At which shear strain between [110] and [001] does the density of states near the Fermi level of V3Ge (Pm-3n) reach 1.406 states/eV per atom, within 0.003 states/eV per atom? I answer this with r2SCAN+D3(BJ)-ATM calculations in the unnamed code. For this exercise, runs are possible at 0, +1.8, +3.6 and +5.4 % only.

Starting at 0 %, I obtain 1.411 states/eV per atom.

My first run already used a setting at one end of the range, and its value came out too high. That leaves only settings on one side, so I try +1.8 % next. It gives 1.398 states/eV per atom. The search ends without a match. The target of 1.406 states/eV per atom lies between the results for 0 % and +1.8 %, which are neighbours, yet both miss the tolerance. I report 0 % as the closest, with 1.411 states/eV per atom. Interpolating linearly between the two gives about +0.7 %.